Question: at which pressure does the density of Sb2Te3 (R-3m) reach 6.9 g/cm³, within 0.1 g/cm³? Calculations with PBE+D3 in CP2K answer it. The calculations can be done at 0, 1, 2 and 4 GPa and at no other setting.

First run: 0 GPa, giving 6.3 g/cm³.
Because pressure raises the density and the current value is too low, the next setting to try is 2 GPa. This yields 6.7 g/cm³.
The last step went the right way but not far enough. The next run is at 4 GPa, further on. It gives 6.9 g/cm³.
At 4 GPa, 6.9 g/cm³. The target of 6.9 g/cm³ is reached.